## What share of Zn replaced by Be gives ZnSe (zinc blende) the entropy at 298 K we are after

You wanted to know what share of Zn replaced by Be brings the entropy at 298 K of ZnSe (zinc blende) to 23.8 J/(K·mol of atoms), give or take 0.7 J/(K·mol of atoms). I ran PBEsol calculations in VASP to find out. Bear in mind that the only settings available for runs are 0, 25, 50, 75 and 100 %.

I started at 0 %, which gave 36.1 J/(K·mol of atoms). The first run used a setting at one end of the range, and its result was too high. That leaves only the settings on one side, so I tried 50 % next, which gave 28.9 J/(K·mol of atoms).

A linear estimate from the last two points puts the target at roughly 85 %, so the next run was at 75 %, the closest available setting, giving 25.3 J/(K·mol of atoms). The change was in the right direction, only too small. The next run, further on at 100 %, gave 21.6 J/(K·mol of atoms). None of the available settings gets within the tolerance. The target of 23.8 J/(K·mol of atoms) sits between the results for 75 % and 100 %, adjacent settings, and the better of them is 75 % with 25.3 J/(K·mol of atoms). A linear interpolation suggests the target would be reached at about 85 %.

For reference, here are all the runs described above, in the order I did them.

```json
[
  {"share replaced (%)": 0, "entropy at 298 K (J/(K·mol of atoms))": 36.1},
  {"share replaced (%)": 50, "entropy at 298 K (J/(K·mol of atoms))": 28.9},
  {"share replaced (%)": 75, "entropy at 298 K (J/(K·mol of atoms))": 25.3},
  {"share replaced (%)": 100, "entropy at 298 K (J/(K·mol of atoms))": 21.6}
]
```